## Among crystals of space group R-3, a crystal with the wanted maximum zone-centre phonon frequency without LO shift

The maximum zone-centre phonon frequency without LO shift of 11 crystals of space group R-3 is calculated one by one with MACE-MPA-0 in MACE 0.3.16 until one comes within 40.00 cm⁻¹ of 669.65 cm⁻¹. Values of the mean nearest-neighbour distance for all candidates come from earlier calculations and are shown here.

\begin{tabular}{lr}
\hline
candidate & mean nearest-neighbour distance (Å) \\
\hline
ZrZnB2O6 & 1.54 \\
Cd4SiGeSn2O12 & 1.97 \\
AlGaS3 & 2.39 \\
Ni6Pd & 2.49 \\
Mn5CuSe6 & 2.67 \\
Li2ReMoO6 & 1.94 \\
La2CrFeO6 & 2.10 \\
CuHgC2O6 & 1.49 \\
AlGaSe3 & 2.49 \\
InAgGe2O6 & 2.02 \\
Li2TaNbO6 & 2.00 \\
\hline
\end{tabular}

Since earlier results for crystals of space group R-3 show that those with a larger mean nearest-neighbour distance mostly have a lower maximum zone-centre phonon frequency without LO shift, the mean nearest-neighbour distance of each candidate offered a guide to where its maximum zone-centre phonon frequency without LO shift would lie.

The first result is that of AlGaS3: 353.19 cm⁻¹.

The result is too low. Turning to a smaller mean nearest-neighbour distance, the next candidate is La2CrFeO6 (2.10 Å), which gives 560.61 cm⁻¹.

According to a straight line through the last two results, a mean nearest-neighbour distance of about 1.95 Å should meet the target. The closest of the remaining crystals is Li2ReMoO6, with 1.94 Å, which gives 672.07 cm⁻¹.

This is the crystal sought, since its result meets the target of 669.65 cm⁻¹.